## Finding the biaxial strain in the (110) plane that gives Ba2HfTiO6 (P4/mmm) a chosen mean nearest-neighbour distance

Using PBEsol in VASP 6.6.1, we search for the biaxial strain in the (110) plane at which the mean nearest-neighbour distance of Ba2HfTiO6 (P4/mmm) comes to 2.1661 Å, allowing a deviation of 0.0020 Å. The setting must come from the list -2.4, -1.6, -0.8 and 0 %, as these are the only values at which a run is possible.

A first calculation at 0 % returns 2.1764 Å.

So far the value is too high. Given that stretching a crystal usually moves its atoms apart, the search turns to −1.6 %, where the calculation yields 2.1536 Å.

A linear estimate from the last two runs places the target near −0.72 %. We run at −0.8 %, the closest available setting, and obtain 2.1660 Å.

Here the result reaches the target of 2.1661 Å within the tolerance, and the search ends.

All runs from the preceding discussion appear in the table below in the order of their execution.

| strain (%) | mean nearest-neighbour distance (Å) |
|---|---|
| 0 | 2.1764 |
| −1.6 | 2.1536 |
| −0.8 | 2.1660 |